Screening of crystals of space group Cmmm by Fermi velocity

The Fermi velocity was to come to 7.05 ×10⁵ m/s, within 0.20 ×10⁵ m/s, for one of 8 crystals of space group Cmmm. The candidates were calculated singly with r2SCAN+rVV10 in the unnamed code. The candidates, with their mean atomic mass as already known:

| candidate | mean atomic mass (u) |
|---|---|
| TaNb | 136.9 |
| Ba3Cu | 118.9 |
| TaMo | 138.4 |
| Ba3Co | 117.7 |
| TaW | 182.4 |
| TaRe | 183.6 |
| Ba3Ni | 117.7 |
| TiSi | 38.0 |

The choice was guided by earlier results for crystals of space group Cmmm, in which a higher mean atomic mass mostly went with a higher Fermi velocity.

First, TiSi was calculated: 4.64 ×10⁵ m/s.

Being too low, the result pointed to a higher mean atomic mass. Ba3Co (117.7 u) was calculated next and gave 2.77 ×10⁵ m/s.

With Ba3Co, the result moved away from the target despite its mean atomic mass. The rule of thumb did not hold here, and the search went on. Since the value fell short of the target, TaRe, with its higher mean atomic mass of 183.6 u, was taken next, giving 7.02 ×10⁵ m/s.

Its result matched 7.05 ×10⁵ m/s within the tolerance, which made it the crystal looked for.